This search asks which biaxial strain in the (110) plane gives BaSrHfTiO6 (I-4) an in-plane stress of −8.024 GPa, with a tolerance of 0.700 GPa. The answer comes from a series of calculations with PBEsol in GPAW. Only -2, -1, +1 and +2 % are available as settings for the runs, and any answer must be chosen from among them.

The first run is made at +2 % and gives a value of 6.477 GPa. Since the result so far is too high and since more stretching needs more tensile stress, the sensible next step is +1 %. Running it gives 3.552 GPa. The last two runs define a straight line that crosses the target at around −3.0 %. At −2 %, the closest setting to that, the result is −8.418 GPa. This is close enough to −8.024 GPa to count as a match, so no further runs are needed. In total we made three runs.